Selecting a crystal from crystals that contain strontium by its formation energy

The task is to identify, among 12 crystals that contain strontium, a crystal whose formation energy equals −2.537 eV/atom within 0.090 eV/atom. Calculations are performed with PBEsol in VASP 6.6.1 for one candidate at a time.

The table below gives, for each candidate, the volume per atom obtained in earlier calculations.

```
candidate    structure  volume per atom (Å³)
Ba4Sr2H3N3        C2/m                20.834
Sr2ZrPdO6        Fm-3m                12.841
Sr2FeSnO6        Fm-3m                12.206
SrBi2S6          P-31m                27.320
SrAg2S2          P-3m1                21.284
BaSrZrPbO6        Pmmm                14.867
Ba3SrSn4O12       Pmm2                13.959
SrFeSiO2        P4/mmm                14.348
Sr2TiCrO6        Fm-3m                11.348
SrTiSi2Sn2        Amm2                22.240
Sr2VCoO6        P4/mmm                10.941
SrSnO3            P3m1                13.712
```

The choice of candidate follows a trend seen in earlier results for crystals that contain strontium: where the volume per atom is larger, the formation energy is mostly higher as well.

The first candidate is SrAg2S2, for which the formation energy comes out as −0.915 eV/atom. Since the result lies above the target, we turn to a crystal with a smaller volume per atom, namely Sr2ZrPdO6 at 12.841 Å³. It gives −2.494 eV/atom. With this value inside the tolerance, the crystal sought has been found, and the search ends after two runs.